The target is a Fermi velocity of 5.026 ×10⁵ m/s, within 0.300 ×10⁵ m/s, among 15 crystals that contain gallium. Each candidate is calculated in turn with PBEsol, using VASP. Structural relaxation preceded these calculations and was done with PBE. Known values of mean atomic mass for all candidates are listed below.

| candidate | mean atomic mass (u) |
|---|---|
| LiGa2Ru (Heusler) | 62 |
| GaCdGeH (P3m1) | 64 |
| YGa2 (P6/mmm) | 76 |
| Ga2SbAs (P-4m2) | 84 |
| GaNi2Ru (Heusler) | 72 |
| GaInSb2 (C2/m) | 107 |
| TiGa3 (I4/mmm) | 64 |
| AlGaCo2 (P4/mmm) | 54 |
| Mn2AlGa (Pmmm) | 52 |
| AlGaFe2 (P4/mmm) | 52 |
| AlGaSbN (P3m1) | 58 |
| GaInAs2 (C2/m) | 84 |
| Ga2Au (antifluorite) | 112 |
| AlGaPN (R3m) | 35 |
| GaInP2 (C2/m) | 62 |

For crystals that contain gallium, earlier results show that the Fermi velocity is mostly higher where the mean atomic mass is higher. This rule guides which candidate comes next.

1. Starting with GaCdGeH gives 9.323 ×10⁵ m/s.
2. Since the result exceeds the target, AlGaPN follows, its mean atomic mass being lower at 35 u. The result is 4.888 ×10⁵ m/s.

This crystal matches the target of 5.026 ×10⁵ m/s and is the one that was looked for. The search ends after two runs.